Calculations with PBEsol in VASP are used to find which of 13 crystals of space group P-43m has a minimum optical phonon frequency of 78.91 cm⁻¹ to within 5.00 cm⁻¹, treating one candidate at a time.

The following table gives, for each candidate, the mean nearest-neighbour distance taken from earlier calculations.

```
candidate  mean nearest-neighbour distance (Å)
Al4AsP3                                 2.3845
SiGe3C4                                 1.9276
LaSc3N4                                 2.1499
Zr3GeO8                                 1.9611
Cs4SnS4                                 2.8881
K4SnS4                                  2.7563
Rb4SnS4                                 2.8162
Ga4BiAs3                                2.5069
Ba4GeBr4                                3.2100
Ge7C                                    2.2352
ZnCd3S4                                 2.4080
Ta3SiC4                                 1.9762
Hg4TeSe3                                2.6897
```

In earlier results for crystals of space group P-43m, the mean nearest-neighbour distances and minimum optical phonon frequencies mostly move in opposite directions: a larger mean nearest-neighbour distance goes with a lower minimum optical phonon frequency. The search draws on this. The first calculation concerns Ba4GeBr4. Its minimum optical phonon frequency comes out at 34.43 cm⁻¹. As the value is too low, a candidate with a smaller mean nearest-neighbour distance is selected, namely Cs4SnS4, with 2.8881 Å. Its result is 29.78 cm⁻¹. The result for Cs4SnS4 departs from the expected trend and lies further from the target. This indicates that the mean nearest-neighbour distance alone does not govern the outcome. The search proceeds nonetheless. Because the result lies below the target, the choice falls on a crystal with a smaller mean nearest-neighbour distance, namely Ga4BiAs3 (2.5069 Å). The calculated value is 52.28 cm⁻¹. On a linear estimate from the last two results, the target corresponds to a mean nearest-neighbour distance of about 2.0557 Å. The nearest remaining candidate is Ta3SiC4, with 1.9762 Å. It gives 119.62 cm⁻¹. Joining the last two results by a straight line places the target near a mean nearest-neighbour distance of 2.2970 Å. Among the candidates left, Ge7C (2.2352 Å) is the closest, and its calculation yields 81.56 cm⁻¹. This satisfies the tolerance, so the crystal is the one sought. The search required five runs in total.